To identify which of 10 crystals that contain zinc has a formation energy of -1.5677 eV/atom, within 0.0800 eV/atom, candidates are calculated singly with SevenNet-0 in SevenNet. For each candidate, the volume per atom from previous calculations is given in the table below.

| candidate | structure | volume per atom (Å³) |
|---|---|---|
| SrZnSn2O6 | P4/mmm | 13.48 |
| ZnPtSe2 | P-3m1 | 19.35 |
| MgZnIn4S8 | F-43m | 22.59 |
| ZnAg2GeS4 | I-42m | 22.13 |
| ZnCu2GeS4 | I-42m | 19.06 |
| Ti2ZnCdO6 | R3 | 11.44 |
| ZnCd2TeSeS | Pmm2 | 28.44 |
| MgZn2SnO4 | P-42m | 14.07 |
| Mg6ZnO7 | R-3m | 9.72 |
| Mg2ZnO3 | Immm | 9.80 |

Earlier results for crystals that contain zinc show that a larger volume per atom mostly comes with a higher formation energy. This trend guides the choice of candidates.

Candidate 1 is ZnCd2TeSeS, and the result is -0.5828 eV/atom. Since the value exceeds the target, a crystal with a smaller volume per atom is chosen next. This is ZnAg2GeS4, at 22.13 Å³, which gives -0.3688 eV/atom. The result for ZnAg2GeS4 moved away from the target, contrary to the working rule, so the volume per atom does not determine the outcome alone. The search continues. With the result too high, the search turns to a smaller volume per atom. SrZnSn2O6, with 13.48 Å³, gives -1.5490 eV/atom. The result agrees with the target of -1.5677 eV/atom within the tolerance. The search ends with this crystal.